## A search through films that contain cadmium for a specific surface energy

Out of 9 films that contain cadmium, the goal is one with a surface energy of 0.13 J/m², within 0.02 J/m². Candidates are calculated one after another with PBE in GPAW.

The mean nearest-neighbour distance of every candidate is available from previous calculations, listed below.

| candidate | crystal structure | film | mean nearest-neighbour distance (Å) |
|---|---|---|---|
| Cd2SnF6(100) | I4/mmm | 5.9 Å | 2.321 |
| Cd5Te2Se3(100) | Imm2 | 9.0 Å | 2.667 |
| Mg4CdO5(010) | Immm | 6.6 Å | 2.147 |
| Cs2CdCl4(100) | I4/mmm | 5.4 Å | 2.830 |
| HgCdTe2(11-20) | P3m1 | 9.4 Å | 2.806 |
| CdTe(10-10) | wurtzite | 4.0 Å | 2.786 |
| Zn2CdO3(010) | Imm2 | 10.2 Å | 1.984 |
| Li2CdSiGe2(11-20) | R3m | 6.5 Å | 2.574 |
| NaCdAu2Ge2(100) | Imm2 | 8.6 Å | 2.707 |

A rule of thumb from earlier work on films that contain cadmium: where the mean nearest-neighbour distance is larger, the surface energy is mostly lower. This guides the choice here. I started with Cd5Te2Se3(100), which gives 0.23 J/m². We are above the target, so I chose CdTe(10-10), which has a larger mean nearest-neighbour distance (2.786 Å). The calculation gives 0.16 J/m². Too high. A larger mean nearest-neighbour distance should help, so Cs2CdCl4(100) is next, with a mean nearest-neighbour distance of 2.830 Å, and it gives 0.11 J/m². So this crystal is the one, found after three runs.